The goal is to find, among 9 crystals that contain thallium, one with a band gap of 1.6 eV ± 0.1 eV. Each candidate is calculated with revPBE in GPAW 26.7.0. Before these calculations, all structures had been relaxed with PBEsol.

The mean atomic mass of each candidate is already known:

| candidate | mean atomic mass (u) |
|---|---|
| ScTlSe2 (R-3m) | 102 |
| ZnTl2GeSe4 (I-42m) | 108 |
| LiTl2BiCl6 (P4/mmm) | 84 |
| Mg2AlTlCl8 (Cmmm) | 47 |
| TlBiI4 (Cmmm) | 153 |
| HfTlCu3Se4 (P-43m) | 99 |
| Zr3Tl (Pm-3n) | 120 |
| AlTlSb2 (P-4m2) | 119 |
| TlBiBr4 (Cmmm) | 122 |

In earlier results for crystals that contain thallium, the band gap is mostly smaller where the mean atomic mass is higher. The search relies on this within these crystals.

The first candidate is TlBiBr4, with a band gap of 1.2 eV. Below the target, so the search turns to a lower mean atomic mass. ZnTl2GeSe4, at 108 u, yields 0.3 eV. ZnTl2GeSe4 goes against the rule of thumb: its result is further from the target, so other factors besides the mean atomic mass matter. Since the value is too low, we choose LiTl2BiCl6, whose mean atomic mass is lower at 84 u. The result is 1.6 eV. The search therefore ends here, with this crystal as the one sought.